## Finding a crystal with a chosen ionisation energy among films with (001) faces

The question is which of 13 films with (001) faces reaches an ionisation energy of 5.12 eV, to within 0.20 eV. Each candidate is calculated in turn using PBEsol in the unnamed plane-wave code.

The table below lists the mean nearest-neighbour distance of every candidate, taken from earlier calculations.

| candidate | crystal structure | film | mean nearest-neighbour distance (Å) |
|---|---|---|---|
| RhAsTe(001) | P2_13 | 15.4 Å | 2.4877 |
| LiAgF4(001) | P2_1/c | 4.0 Å | 1.8703 |
| Li2SO4(001) | P2_1/c | 7.9 Å | 1.6017 |
| LaRhO3(001) | Pnma | 5.4 Å | 2.0631 |
| Ba2CuP2O8(001) | C2/m | 6.6 Å | 1.7345 |
| ThGeO4(001) | I4_1/a | 5.7 Å | 1.8634 |
| Ga2O3(001) | C2/m | 22.6 Å | 1.8563 |
| ZrSiO4(001) | I4_1/a | 10.5 Å | 1.7340 |
| BaO(001) | rock salt | 8.2 Å | 2.6565 |
| CaC2(001) | I4/mmm | 15.8 Å | 1.6810 |
| RuP4(001) | P-1 | 18.6 Å | 2.2124 |
| SrNiO2(001) | Cmcm | 7.4 Å | 2.0012 |
| BaFe2Se3(001) | Pnma | 4.5 Å | 2.4730 |

The choice was guided by earlier results for films with (001) faces, among which those with a larger mean nearest-neighbour distance mostly have a lower ionisation energy.

Starting with BaFe2Se3(001), the calculated ionisation energy is 4.76 eV. This is too low, so a crystal with a smaller mean nearest-neighbour distance is next: RuP4(001), whose mean nearest-neighbour distance is 2.2124 Å. It gives 5.10 eV. The result matches the target of 5.12 eV within the tolerance, so this crystal is the one sought.